**Searching crystals that contain niobium for a wanted elastic constant C44**

The question: which of 12 crystals that contain niobium has an elastic constant C44 of 114.75 GPa, within 4.00 GPa? The elastic constant C44 is calculated with r2SCAN in VASP, one candidate at a time. The following table lists the volume per atom of the candidates. All values come from earlier calculations.

\begin{tabular}{lrr}
\hline
candidate & structure & volume per atom (Å³) \\
\hline
NbCu3S4 & I-42m & 18.7 \\
NbPbO3 & cubic perovskite & 13.4 \\
TiNb2SiC4 & P3m1 & 12.9 \\
Ba2YNbO6 & Fm-3m & 15.1 \\
Nb3Si & Pm-3n & 16.8 \\
NbCu3Te4 & I-42m & 27.0 \\
Nb3Sb & Pm-3n & 18.4 \\
NbMoN2 & P-6m2 & 10.5 \\
NbCu3Se4 & I-42m & 21.8 \\
LaNbSiGeO8 & I-4m2 & 12.4 \\
NbAlPb2O6 & Fm-3m & 12.1 \\
NbCoSi & half-Heusler & 14.6 \\
\hline
\end{tabular}

Among crystals that contain niobium, a larger volume per atom mostly goes with a lower elastic constant C44. Earlier results show this. It guides which candidate to try next.

1. We start with NbMoN2. The result is 164.29 GPa.
2. Above the target, so we move to a larger volume per atom. Ba2YNbO6 (15.1 Å³) yields 71.90 GPa.
3. Linear estimate from the last two results: volume per atom about 13.0 Å³. Closest remaining candidate TiNb2SiC4 (12.9 Å³) gives 58.43 GPa.
4. The result for TiNb2SiC4 moved away from the target, against the rule of thumb. So the volume per atom is not all that counts. The search continues. We are below the target. We pick a crystal with a smaller volume per atom. That is NbAlPb2O6, with 12.1 Å³, and it gives 115.70 GPa.

This is the crystal we were looking for. Its result matches the target, 114.75 GPa.